Using PBE in Quantum ESPRESSO, the biaxial strain in the (0001) plane was adjusted from run to run to bring the volume per atom of LiFePO4 (R-3) to 12.35 Å³, within 0.05 Å³. The available settings are limited to 0, +1.5, +3 and +4.5 %.

A first calculation at +4.5 % returns 12.52 Å³. The current value is too high, and stretching a crystal usually gives it more volume. The search therefore continued with +3 %, which produced 12.26 Å³. No setting meets the target. The results for the neighbouring settings +3 % and +4.5 % lie either side of 12.35 Å³, but neither falls within the tolerance. The closer of the two is +3 %, at 12.26 Å³, and a straight line between them reaches 12.35 Å³ at about +3.5 %.